**Search over biaxial strain in the (0001) plane for a specified mean nearest-neighbour distance of Ti2TeSe2S (P3m1)**

The aim is to find the biaxial strain in the (0001) plane that brings the mean nearest-neighbour distance of Ti2TeSe2S (P3m1) to 2.5852 Å, within a tolerance of 0.0020 Å. The calculations are carried out with rev-vdW-DF2 in Quantum ESPRESSO. Calculations could be carried out only at the following settings: -3, -1.5, 0, +1.5 and +3 %.

The first run, at 0 %, gave 2.5615 Å.
The present result is too low, and because stretching a crystal usually moves its atoms apart, the appropriate side of the range is clear. The next run, at +3 %, returned 2.5853 Å.
The target is reached at +3 %, with 2.5853 Å, after two runs.